## Searching crystals of space group I4/mcm for a target band gap

The aim was to identify which of 12 crystals of space group I4/mcm had a band gap of 1.2 eV within 0.2 eV. Candidates were calculated one after the other with HSE06@PBE in GPAW 26.7.0. The crystal structures had been relaxed with PBE before these calculations.

The table below gives the known mean atomic mass of each candidate.

```
candidate	mean atomic mass (u)
CsPbCl3	89
CsPbBr3	116
CsPbF3	79
InTlTe2	144
SrZrO3	45
MgGeO3	29
CsGeBr3	89
LaAlO3	43
BaPdF4	53
KInTe2	102
AgAuF4	63
InS	73
```

Among crystals of space group I4/mcm, a higher mean atomic mass had mostly gone with a smaller band gap in earlier results, and this was used to select the next candidate.

We began with CsPbCl3, which gave 3.1 eV.

The result exceeded the target, so a candidate with a higher mean atomic mass was calculated next. For CsPbBr3, with 116 u, the result was 2.5 eV.

This result was too high, so a crystal with a higher mean atomic mass was taken next: InTlTe2, with 144 u, gave 1.0 eV.

The result met the target of 1.2 eV within the tolerance, and this crystal was taken as the one sought.